## Which of the crystals that contain gallium reaches a wanted estimated Vickers hardness

Here I try to find, out of 14 crystals that contain gallium, one whose estimated Vickers hardness is 11.1 GPa within 0.5 GPa. Each candidate is calculated separately with PET-OMAD-S in UPET.

Earlier calculations provide the bulk modulus for each candidate, as follows.

| candidate | bulk modulus (GPa) |
|---|---|
| AlGa4Sb5 (I-4m2) | 48.2 |
| GaB3N4 (P-43m) | 307.4 |
| GaInN2 (Pmc2_1) | 152.5 |
| GaInSb2 (F-43m) | 43.5 |
| AlGaAsN (P222_1) | 105.2 |
| Al3Ga2In2As7 (I-4m2) | 62.1 |
| Ga3AsN2 (I-4m2) | 123.1 |
| AlGaIn4N6 (Cm) | 146.8 |
| AlGa2SbAs2 (Pmn2_1) | 59.2 |
| AlGaIn2Sb4 (P-42m) | 43.9 |
| GaAl3N4 (I-42m) | 191.3 |
| Ga3SbAsP (Imm2) | 63.0 |
| Ga2PN (P3m1) | 108.5 |
| Al2GaIn3Sb6 (C2) | 44.8 |

In earlier results for crystals that contain gallium, the estimated Vickers hardness mostly rises with the bulk modulus, so a higher bulk modulus points to a higher estimated Vickers hardness. I picked candidates on that basis.

Ga3AsN2 comes first, and its estimated Vickers hardness is 7.8 GPa. Too low, so next comes GaInN2 with a higher bulk modulus of 152.5 GPa, giving 10.8 GPa. With this result, the search is complete. This is the crystal I was after.